At which strain along [001] under uniaxial stress does AlN (rock salt) attain a minimum direct gap of 5.57 eV, within 0.01 eV? PBEsol calculations in ABINIT 10.8.3 address this. The accessible settings are limited to -1.5, -0.75, 0, +0.75 and +1.5 %.

We start at -0.75 % and obtain 5.69 eV. Above target after one run, the search continues at 0 %, with a result of 5.67 eV.

Still short of the target after a step in the right direction, the search continues at +1.5 %, yielding 5.47 eV. Following a straight line through the latest pair of runs points to roughly +0.75 %. The calculation at +0.75 % returns 5.57 eV. Since this matches the target of 5.57 eV within the tolerance, no further runs are needed.